Screening crystals that contain rubidium for a crystal with a given band gap

To find a crystal among 12 crystals that contain rubidium whose band gap is 3.400 eV, within 0.300 eV, we run LDA calculations in VASP for one candidate at a time. Before these calculations, all structures were relaxed with r2SCAN. The following table gives the known mean atomic mass for every candidate.

| candidate | mean atomic mass (u) |
|---|---|
| RbIn6Ag4 (P-6m2) | 109.62 |
| RbPF6 (R-3) | 28.80 |
| Rb2TaBr6 (Fm-3m) | 92.37 |
| Rb2ZrCl6 (Fm-3m) | 52.76 |
| Rb2PdCl6 (Fm-3m) | 54.45 |
| CsRbPdBr5Cl (Imm2) | 84.42 |
| Rb2SnBr6 (Fm-3m) | 85.45 |
| CsRbZrCl6 (F-43m) | 58.03 |
| Rb4SiO4 (P-1) | 48.22 |
| RbInTe2 (I4/mcm) | 113.87 |
| Rb2PdC2 (P-3m1) | 60.28 |
| Rb2NaAlF6 (Fm-3m) | 33.49 |

Earlier results help here. Among crystals that contain rubidium, those whose mean atomic mass is higher mostly have a band gap that is smaller, and this guides the choice.

The search opens with Rb2SnBr6, whose band gap is 1.088 eV.

The result is too low. Following the rule of thumb, we pick Rb2PdC2, which has a lower mean atomic mass of 60.28 u, and obtain 1.483 eV.

That falls short, so a crystal with a lower mean atomic mass is next. For Rb2NaAlF6, with a mean atomic mass of 33.49 u, we find 6.901 eV.

Following a straight line through the previous two results leads to a mean atomic mass of about 50.80 u, so the next candidate is Rb2ZrCl6, at 52.76 u. It gives 3.436 eV.

This crystal is the one we were looking for, found after four runs.